The Debye temperature of crystals of two elements and the search for a target value

Search over 9 crystals of two elements for a Debye temperature of 385.7 K within 10.0 K. Method: PET-OMAD-S in UPET 0.3.1, one candidate per run.

Mean nearest-neighbour distance for each candidate, from earlier calculations:

```
candidate    structure  mean nearest-neighbour distance (Å)
LaZn5           P6/mmm                               2.6802
GeSe               R3m                               2.6463
Si3C             P-3m1                               2.0189
TiH2            I4/mmm                               1.8947
TaC        zinc blende                               2.0751
LiLa3       Cu3Au type                               3.5191
Ge9Sn              R3m                               2.4710
CdAu3       Cu3Au type                               2.9116
SrMg         CsCl type                               3.5719
```

Earlier results for crystals of two elements show that those with a larger mean nearest-neighbour distance mostly have a lower Debye temperature. This guides the choice.

First: Ge9Sn, giving 288.4 K.

Too low. Next is TaC, whose mean nearest-neighbour distance is smaller (2.0751 Å). Result: 347.8 K.

Too low, hence TiH2, with mean nearest-neighbour distance 1.8947 Å, which is smaller. It gives 383.7 K.

This crystal is therefore the answer, found after three runs.